At which strain along [1-100] under uniaxial stress does the volume per atom of SnC (P6_3mc) equal 16.348 Å³, within 0.010 Å³? Calculations with PBE in VASP 6.6.1 settle it. Settings are fixed in advance. They are -2.4, -1.6, -0.8 and 0 %, and runs are possible at these only.

A first calculation at 0 % gives 16.430 Å³. So far the result is too high. Since stretching a crystal usually gives it more volume, the search moves to −0.8 %. That run gives 16.352 Å³. This lies within the tolerance. The search took two runs.